**Which of the crystals that contain zinc had the wanted volume per atom**

The goal was to find, among 11 crystals that contain zinc, a crystal with a volume per atom of 21.424 Å³, give or take 0.500 Å³. Candidates were calculated one by one with PBEsol in Quantum ESPRESSO 7.5. Each candidate's mean atomic mass was already available and is listed below.

| candidate | mean atomic mass (u) |
|---|---|
| Zn2HgS3 (P3m1) | 71 |
| Zn3CdHg2Te3Se3 (P31m) | 111 |
| Zn4AgPd3 (R-3m) | 86 |
| ZnPbS2 (Pmmn) | 84 |
| Li6ZnCu (P-6m2) | 21 |
| Zn4Te3S (P-43m) | 85 |
| MgZnCd2O4 (P3m1) | 47 |
| ScZnAlSnN4 (Pm) | 39 |
| Mg3ZnS4 (P4/mmm) | 33 |
| LaZn3O4 (P-43m) | 50 |
| La2Zn6Ge2Sn (Amm2) | 85 |

The choice of candidates drew on a pattern seen earlier in crystals that contain zinc: where the mean atomic mass was higher, the volume per atom was mostly larger as well.

1. The calculation for Zn3CdHg2Te3Se3, the first candidate, gave 28.209 Å³.
2. That was too high, so the next candidate had a lower mean atomic mass: Zn2HgS3, with 71 u. It gave 21.095 Å³.

That was close enough to 21.424 Å³, so this crystal was the one the search had been looking for. It took two runs.